An effective electron mass of 0.239 mₑ, within 0.010 mₑ, is wanted from one of 10 crystals of space group P4/mmm. Calculations with PBE in GPAW test the candidates one after another. The table below shows the band gap of each candidate, as found in earlier calculations.

| candidate | band gap (eV) |
|---|---|
| Ba3Ti2SnO9 | 1.8 |
| BaSrTi2O6 | 1.8 |
| TaAlGe2O6 | 1.2 |
| BaSrO2 | 2.3 |
| K2SrSnCl6 | 1.7 |
| YAlN2 | 0.3 |
| Ca2InAgO4 | 1.3 |
| HfAl2PbO6 | 2.2 |
| Ca2TaAlO6 | 1.7 |
| CaCdF4 | 4.1 |

A guide for crystals of space group P4/mmm: when the band gap is larger, the effective electron mass is mostly larger. Earlier results show this. Ba3Ti2SnO9 is tried first. Its effective electron mass is 0.669 mₑ. Since the value is too high, the next candidate has a smaller band gap. That is YAlN2, with 0.3 eV. Its result is 0.073 mₑ. The result falls short of the target, so a larger band gap is needed. TaAlGe2O6 has 1.2 eV and gives 0.256 mₑ. No crystal was found. Judging by the results and the search rule, the wanted band gap lies between 0.3 eV and 1.2 eV. Every untried candidate falls outside this window. The nearest value came from TaAlGe2O6, with 0.256 mₑ.